MgZnO2 (Cm): pressure needed for a given lattice parameter a

At which pressure does the lattice parameter a of MgZnO2 (Cm) reach 11.5040 Å, within 0.0200 Å? MACE-MPA-0 calculations in MACE 0.3.16 answer this. Calculations are available only at 0, 3, 6 and 12 GPa.

A first calculation at 0 GPa yields 11.9123 Å.

So far the value is too high. It is known that pressure usually shortens the lattice parameters. Accordingly 3 GPa is tried next and yields 11.8006 Å.

The last two results, joined by a straight line, point to about 11.0 GPa. At 12 GPa, the nearest setting, the result is 11.4950 Å.

This is within the tolerance of the target, and the search ends after three runs.